Goal: among 13 point defects in crystals that contain germanium, find one with a maximum gap near the Fermi level of 0.347 eV (tolerance 0.050 eV). Each candidate is calculated separately in GPAW at the PBEsol level. Listed here: distance to the site's neighbours for every candidate, taken from earlier calculations.

| candidate | crystal structure | defect | mean distance to neighbours (Å) |
|---|---|---|---|
| AlCuGeSe4 | I-4 | Hg-doped, cell of 35 atoms | 2.629 |
| Ca4SiGe | P4/mmm | P-doped, cell of 24 atoms | 3.071 |
| GeB12C2 | Cm | Zn-doped, cell of 30 atoms | 2.164 |
| SiGeSnN4 | Cm | In-doped, cell of 28 atoms | 2.160 |
| GeO2 | Pbcn | 12.5% Ag | 2.037 |
| Si2Ge | P3m1 | Al-doped, cell of 24 atoms | 2.435 |
| GeS | Pnma | As-doped, cell of 32 atoms | 2.537 |
| Si3GeO8 | C2/m | N-doped, cell of 36 atoms | 1.835 |
| Ge2PBr | – | I-doped, sheet, cell of 32 atoms | 2.858 |
| Si2GeN4 | P2_1/m | Ce-doped, cell of 28 atoms | 2.109 |
| GeTe | R3m | Br-doped, cell of 32 atoms | 3.028 |
| GeSnO4 | Cmmm | Bi-doped, cell of 24 atoms | 2.164 |
| Li2GePbSe4 | I-4 | Sb-doped, cell of 32 atoms | 2.782 |

Among point defects in crystals that contain germanium, a larger distance to the site's neighbours mostly goes with a smaller maximum gap near the Fermi level, according to earlier results. The choice follows this. Starting with Bi-doped GeSnO4, the maximum gap near the Fermi level comes out at 0.504 eV. The result is above target. Next comes Al-doped Si2Ge, whose distance to the site's neighbours is larger at 2.435 Å, and it gives 0.370 eV. It meets the target of 0.347 eV. This is the crystal sought.